Among 14 crystals that contain caesium, we look for one with an effective hole mass of 0.574 mₑ, within 0.050 mₑ. The effective hole mass is calculated with LDA using CP2K, for one candidate after another.

We begin with what is already known. Earlier calculations provide the band gap for every candidate, and these values are collected here.

```json
[
  {"candidate": "Cs2Pb2IBr5 (Cmmm)", "band gap (eV)": 1.29},
  {"candidate": "Cs2HgSnTe4 (I-42m)", "band gap (eV)": 0.53},
  {"candidate": "Cs2TiAg2S4 (P4_2/mcm)", "band gap (eV)": 1.37},
  {"candidate": "CsMgBr3 (P6_3/mmc)", "band gap (eV)": 3.91},
  {"candidate": "CsMgCl3 (R-3m)", "band gap (eV)": 4.73},
  {"candidate": "CsKMgTe2 (P-4m2)", "band gap (eV)": 1.14},
  {"candidate": "CsRbScTlCl6 (F-43m)", "band gap (eV)": 3.01},
  {"candidate": "Cs2Ga2Br3Cl3 (Fmm2)", "band gap (eV)": 0.60},
  {"candidate": "CsRbAgSbCl6 (F-43m)", "band gap (eV)": 0.86},
  {"candidate": "Cs2CdPbF6 (R-3m)", "band gap (eV)": 2.97},
  {"candidate": "Cs2CdCl2F2 (P4/mmm)", "band gap (eV)": 3.19},
  {"candidate": "Cs2TiAg2Se4 (P4_2/mcm)", "band gap (eV)": 1.16},
  {"candidate": "CsKS (half-Heusler)", "band gap (eV)": 2.03},
  {"candidate": "CsKSI3Br3 (R3m)", "band gap (eV)": 0.31}
]
```

For crystals that contain caesium, a larger band gap has mostly gone together with a larger effective hole mass in earlier results. We use this to decide which candidate to try.

First we calculate Cs2HgSnTe4 and obtain 0.460 mₑ. Below the target: a larger band gap is needed, and CsRbAgSbCl6, at 0.86 eV, gives 0.306 mₑ. Here the result for CsRbAgSbCl6 went the wrong way, against what the rule of thumb suggests. The band gap is therefore not all that counts. We continue with the search. As the value falls short of the target, a crystal with a larger band gap is chosen next. This is Cs2TiAg2S4, at 1.37 eV, and the result is 0.540 mₑ. That is close enough to 0.574 mₑ, and the search ends with this crystal.